Aim: find among 12 films with (100) faces one whose ionisation energy is 5.194 eV, within 0.090 eV. Candidates are run one by one with rSCAN in VASP 6.6.1. The crystal structures had been relaxed beforehand with PBEsol. The table below gives the band gap of every candidate, taken from earlier calculations.

```
candidate        crystal structure                     film  band gap (eV)
Ga3Sb2As(100)                I-4m2                    8.4 Å           0.66
Ga2O3(100)                       –  12 Å, Ga at the surface           2.87
Al5As2P3(100)                 Imm2                    7.9 Å           1.61
HfWO4(100)                    P2_1                    9.8 Å           0.44
Ga3InO6(100)                     –  12 Å, In at the surface           2.70
YNbO4(100)                    P2_1                   10.2 Å           3.06
Hg3Te2Se(100)                I-4m2                    9.1 Å           0.73
Al2AsP(100)                 Pmn2_1                    7.9 Å           1.54
ZnCd2Hg2S5(100)               Imm2                    8.1 Å           1.52
GaInP2(100)                 Pmn2_1                    8.0 Å           1.59
Al3SbAs2(100)                 Imm2                    8.3 Å           1.28
RbC2N3(100)                   Pbcm                    8.6 Å           4.98
```

Previous results suggest that, for films with (100) faces, the ionisation energy is mostly higher where the band gap is larger. Candidates are picked with this in mind.

We begin with ZnCd2Hg2S5(100). Its ionisation energy is calculated as 6.003 eV. As the result is above the target, the next candidate should have a smaller band gap. HfWO4(100), at 0.44 eV, comes out at 4.803 eV. The last two results, joined by a straight line, point to a band gap of about 0.79 eV. Running Hg3Te2Se(100) (0.73 eV), the nearest remaining, gives 5.213 eV. This is the crystal we were looking for, so the search stops here.